Which of 10 crystals that contain indium has a volume per atom of 25.5 Å³, within 0.9 Å³? The volume per atom is calculated with PBE in VASP 6.6.1, one candidate at a time. The mean atomic mass is already known for each candidate:

<table>
<tr><th>candidate</th><th>mean atomic mass (u)</th></tr>
<tr><td>InCd (WC type)</td><td>114</td></tr>
<tr><td>AlIn5P6 (Immm)</td><td>66</td></tr>
<tr><td>Al2In2SbAs2P (Pmm2)</td><td>73</td></tr>
<tr><td>Li2GaInO4 (C222_1)</td><td>33</td></tr>
<tr><td>Al3Ga4InN8 (Cm)</td><td>37</td></tr>
<tr><td>In2NiPd (P2_1/m)</td><td>99</td></tr>
<tr><td>Ca2In2O5 (Ima2)</td><td>43</td></tr>
<tr><td>In4AuSb5 (Cm)</td><td>127</td></tr>
<tr><td>ScAl2InN4 (R-3m)</td><td>34</td></tr>
<tr><td>In7Te10 (R32)</td><td>122</td></tr>
</table>

The choice among crystals that contain indium is guided by earlier results. Within crystals that contain indium, a higher mean atomic mass mostly comes with a larger volume per atom.

First, In4AuSb5 is calculated: 35.1 Å³. This is too high, so a crystal with a lower mean atomic mass is next: In2NiPd, at 99 u. It gives 17.6 Å³. Linear estimation places the target at a mean atomic mass near 112 u. Among the candidates left, InCd lies nearest, at 114 u, and its result is 25.7 Å³. This is the crystal that was looked for, and the search ends.